Task: find the biaxial strain in the (11-20) plane at which the minimum direct gap of InB2P3 (R3) reaches 0.553 eV, within 0.020 eV. Calculations use PBE in Quantum ESPRESSO. The available settings are limited to -1, 0, +1 and +2 %, and no runs are possible in between.

The first run, at 0 %, gives 0.712 eV. Since the value is too high and one run does not show the trend, the next run is at +1 %. Result: 0.552 eV. The search ends here, since the result is close enough to the target. Total: two runs. From the runs, the setting for exactly 0.553 eV is estimated by interpolation at about +0.99 %.